Selecting from crystals that contain selenium by band gap

Using PySCF 2.15.1 with HSE06, the workflow calculates the band gap of 13 crystals that contain selenium one by one until it finds a value of 1.6 eV, within 0.1 eV. Structural relaxation was carried out earlier with PBEsol, and the relaxed structures served as input for these calculations.

Already known for every candidate, the mean atomic mass is given in the following table.

| candidate | structure | mean atomic mass (u) |
|---|---|---|
| Pb3Se2S | P-3m1 | 135.3 |
| K2Ag2TeSe | P4mm | 83.4 |
| Ba4Te3Se | Pm-3m | 126.4 |
| SbTeSe | C2/m | 109.4 |
| CsBiSe2 | R-3m | 125.0 |
| CsRbSe | P4/nmm | 99.1 |
| Pb2SeS | R-3m | 131.4 |
| In2Cu2SeS3 | C2 | 66.5 |
| CaSe | rock salt | 59.5 |
| BaSe3 | P-42_1m | 93.6 |
| AlCuSe2 | I-42d | 62.1 |
| Zn4Se3S | P-4m2 | 66.3 |
| Cd4Te2SeS | Pm | 102.0 |

Among crystals that contain selenium, earlier results show that those with a higher mean atomic mass mostly have a smaller band gap. This guides the choice of the next candidate.

The first calculation, for CsRbSe, yields 2.8 eV. Since the result lies above the target, a crystal with a higher mean atomic mass is taken next: Pb3Se2S, at 135.3 u, which gives 0.7 eV. Following a straight line through the previous two results, the target should lie at a mean atomic mass near 119.8 u. Of the crystals not yet calculated, CsBiSe2 (125.0 u) is closest, giving 1.6 eV. Since the result lies within the tolerance around the target of 1.6 eV, this crystal is the one sought, and the search is complete.